In this exercise, the pressure is varied until the mean nearest-neighbour distance of SrCoSO (Pmmm) lies within 0.001 Å of 2.229 Å. The mean nearest-neighbour distance is calculated with PBE in VASP. You may choose from 0, 2, 4 and 6 GPa, and no other settings are possible.

At 0 GPa, the first run gives 2.251 Å.

So far the result is too high, and it is known that pressure usually brings the atoms closer together. The search therefore continues with 4 GPa and obtains 2.229 Å. This result lies within the tolerance, and the search ends here.